Target: a bulk modulus of 104.3 GPa for Si3Ge4Sn (Cm), with a tolerance of 4.0 GPa. The setting to vary is the share of Ge replaced by C, and the calculations use PET-MAD-S 1.6 in UPET 0.3.1. The settings available for the runs are 25, 50, 75 and 100 %, and no others.

We start at 25 % and get 82.4 GPa. The value from the first run, made at the extreme setting, is too low. With only one direction left, we take 75 % next. The result is 140.5 GPa. A linear estimate based on the last two runs gives 44 %. Next is 50 %, the closest available setting, with a result of 105.5 GPa. This is within the tolerance, so the search ends here.